Screening crystals of space group I-4m2 for a prescribed mean nearest-neighbour distance

Among 10 crystals of space group I-4m2, one is to be found whose mean nearest-neighbour distance equals 2.3106 Å within a tolerance of 0.0200 Å. The candidates are calculated one after another, with PET-MAD-S 1.6 in UPET.

The following table gives the known mean atomic mass of every candidate.

```
candidate	mean atomic mass (u)
Y2GaInN4	52.30
Na2AlIn	46.95
InB2Sb2As	75.81
Si9Sn	37.15
ZnHg4S5	102.80
ZnHg2Te3	141.56
GaIn2As2N	77.20
Be5TeS4	30.09
Ga2GeTe4	103.21
In2CdSe4	93.99
```

Earlier results for crystals of space group I-4m2 show a tendency for a higher mean atomic mass to go with a larger mean nearest-neighbour distance, and this tendency guides the search.

The first candidate is ZnHg2Te3, and its mean nearest-neighbour distance is found to be 2.7509 Å. A value above the target calls for a crystal with a lower mean atomic mass. The choice falls on In2CdSe4 (93.99 u), which yields 2.6643 Å. The value lies above the target. A candidate with a lower mean atomic mass is therefore needed, and Y2GaInN4, with 52.30 u, is calculated, giving 2.1828 Å. From a linear estimate based on the last two results, the target should be met at a mean atomic mass near 63.37 u. The closest candidate left is InB2Sb2As, with 75.81 u, for which 2.3526 Å is obtained. On the basis of the results obtained and the rule used to guide the search, the required crystal is expected to have a mean atomic mass between 52.30 u and 75.81 u. None of the candidates not yet calculated falls within this interval. The closest value found is that of InB2Sb2As, 2.3526 Å, and the search is therefore ended after four runs.